Which of 12 crystals that contain gallium had a band gap of 0.403 eV, within 0.030 eV? To find out, we calculated the band gap of one candidate at a time, using PBE+D3(BJ) in GPAW. Before starting, we collected the known mean atomic mass of each candidate in a table.

```
candidate	structure	mean atomic mass (u)
GaTlSeS	P-6m2	96.3
GaAuSeS	R3m	94.4
Ga2SbAs	P-4m2	84.0
Li3AlGa2S6	C2	31.6
GaAuTeSe	P3m1	118.3
Al4Ga2In2Te3Se5	Pm	78.4
TaGaAs2Br2	Pm	93.4
Al2GaSb3	P3m1	81.5
GaIn3Se3S	Pm	85.4
GaAs	zinc blende	72.3
Ga3In5Te3Se5	Cm	97.6
GaAuSeS	P3m1	94.4
```

Among crystals that contain gallium, a higher mean atomic mass had mostly gone together with a smaller band gap in earlier results. This pattern helped us decide which candidate to try.

We started with GaAuSeS (R3m). Its band gap was 0.000 eV.

The result was below the target. We therefore picked Al4Ga2In2Te3Se5, with a lower mean atomic mass of 78.4 u, and got 0.790 eV.

From a linear estimate through the last two points, the target lay near a mean atomic mass of 86.2 u. The nearest candidate left was GaIn3Se3S, with 85.4 u. Its result was 0.395 eV.

The value lay within the tolerance, so this crystal was the one, and the search was complete after three runs.